Searching crystals of two elements for a chosen estimated Vickers hardness

This search goes through 15 crystals of two elements, calculating one estimated Vickers hardness at a time with LDA in SIESTA 5.4.2, until one comes within 1.0 GPa of 34.0 GPa. We start from the bulk modulus of each candidate, which earlier calculations have already provided:

```
candidate    structure  bulk modulus (GPa)
Si3C5            P-43m              256.30
Si7Sn            I-42m               84.69
Si5Sn3           P-43m               70.91
Si5Sn             P3m1               81.29
SiGe              Pmma               81.42
BN            wurtzite              408.56
GaAs          wurtzite               73.40
BP         zinc blende              168.18
Ge3C             P-4m2              101.43
SiSn              P3m1               64.15
GaN           wurtzite              197.89
SiSn       zinc blende               63.89
AlP        zinc blende               87.37
Si7Ge            I-42m               89.63
BP            wurtzite              171.72
```

In earlier results for crystals of two elements, the bulk modulus and the estimated Vickers hardness mostly rise together, so a higher bulk modulus points to a higher estimated Vickers hardness. This guides the choice.

The first candidate is Si7Sn, with an estimated Vickers hardness of 8.3 GPa. Too low. The next choice is GaN, with a higher bulk modulus of 197.89 GPa, and it yields 16.7 GPa. The value falls short of the target, so we go to a higher bulk modulus. For Si3C5 (bulk modulus 256.30 GPa), the result is 34.3 GPa. With a result this close to 34.0 GPa, this crystal is the answer, found after three runs.